### Finding the shear strain between [1-100] and [11-20] that gives NbSiC2 (R3m) a chosen mean nearest-neighbour distance

The question here is which shear strain between [1-100] and [11-20] sets the mean nearest-neighbour distance of NbSiC2 (R3m) to 1.9655 Å, within 0.0010 Å, and we answer it with PBE calculations in GPAW 26.7.0. The available settings are 0, +2.25, +4.5 and +6.75 %, and no others.

At +2.25 %, the first run yields 1.9621 Å. The value is too low. With only one run we cannot tell the direction, so we try 0 % as well and obtain 1.9676 Å. The target of 1.9655 Å lies between the results for 0 % and +2.25 %, two neighbouring settings, but neither result falls within the tolerance. The closer of the two is 0 %, with 1.9676 Å. A straight line between both results reaches the target at about +0.9 %.